### Locating the biaxial strain in the (010) plane that yields the required mean nearest-neighbour distance in WAs2 (C2/m)

The aim is to find the biaxial strain in the (010) plane at which the mean nearest-neighbour distance of WAs2 (C2/m) reaches 2.548 Å, to within 0.001 Å. This is determined from calculations with PET-OMat-S in UPET. Runs can be carried out at -2.4, -1.6, -0.8 and 0 %, and nowhere in between.

A first run at 0 % yields 2.569 Å.

At this stage the result is too high. It is known that stretching a crystal usually moves its atoms apart, so the search moved to -0.8 %, which gave 2.562 Å.

A linear estimate from the last two runs puts the target at roughly -2.40 %. The closest setting available is -2.4 %, and it gives 2.548 Å.

This meets the target within the tolerance, so the search is complete after three runs.